# Search for a specific surface energy among films that contain scandium

To find a surface energy of 0.926 J/m², within 0.070 J/m², among 12 films that contain scandium, I ran PET-OMat-S calculations in UPET 0.3.1 for one candidate after another. For each candidate, the mean nearest-neighbour distance from earlier calculations is as follows.

| candidate | crystal structure | film | mean nearest-neighbour distance (Å) |
|---|---|---|---|
| Sc5NiAg4(110) | P4/mmm | 4.6 Å | 2.71 |
| ScAu3(0001) | P6_3/mmc | 12.0 Å | 2.88 |
| ScB2(11-20) | P6/mmm | 10.9 Å | 1.99 |
| YSc2In2N5(110) | I4mm | 7.0 Å | 2.25 |
| ScAl3N4(010) | Cm | 8.0 Å | 1.88 |
| YSc4N5(100) | C2/m | 9.3 Å | 2.11 |
| MgScGe2(010) | Amm2 | 8.1 Å | 2.68 |
| Sc2Ni2Sn(100) | P4/mbm | 10.5 Å | 2.60 |
| YSc2N3(10-10) | P-3m1 | 5.6 Å | 2.04 |
| Sc4GaPt3(11-20) | R-3m | 11.6 Å | 2.76 |
| Sc2AlInN4(11-20) | R-3m | 6.3 Å | 2.04 |
| ScInS3(010) | Cm | 7.6 Å | 2.46 |

Earlier results for films that contain scandium show that those with a larger mean nearest-neighbour distance mostly have a lower surface energy, and this is used to guide the choice of candidates.

For the first candidate, YSc2N3(10-10), the surface energy comes out as 2.649 J/m². Since the result is above the target, I chose a crystal with a larger mean nearest-neighbour distance, namely Sc4GaPt3(11-20) (2.76 Å), which gave 1.074 J/m². Draw a straight line through the last two points. It reaches the target at a mean nearest-neighbour distance of roughly 2.83 Å. ScAu3(0001), at 2.88 Å, is the closest match left. It gives 0.972 J/m². With this result, the crystal sought has been found, after three runs.